**Adjustment of the mean nearest-neighbour distance of GaSb (zinc blende) by variation of the biaxial strain in the (001) plane**

For GaSb (zinc blende), the biaxial strain in the (001) plane is to be found at which the mean nearest-neighbour distance comes to 2.651 Å, with a tolerance of 0.002 Å. The runs are done with optB86b-vdW in VASP. Runs may be carried out at -2, -1, 0, +1 and +2 %, and at no other settings.

The search is started at 0 %, where 2.670 Å results. Because stretching a crystal usually moves its atoms apart, a value that is too high indicates on which side the next setting should lie. The setting -2 % was taken and yielded 2.651 Å. The search ends at -2 %, where 2.651 Å is obtained, after two runs.